Our question concerns SrO2 (Cmcm): for which share of Sr replaced by Ba is its lattice parameter a equal to 5.2603 Å, within a tolerance of 0.0090 Å? We answer it by calculation, using the unnamed plane-wave code with PBEsol. It should be kept in mind that runs are possible at 0, 6.25, 12.5 and 25 % and at no other settings.

Our starting point is 6.25 %, which gives 5.2135 Å. The result falls short of the target. With only one point, the right direction is unknown, so a second calculation follows at 12.5 %. It gives 5.2627 Å. This lies within the tolerance, and we stop the search at this point.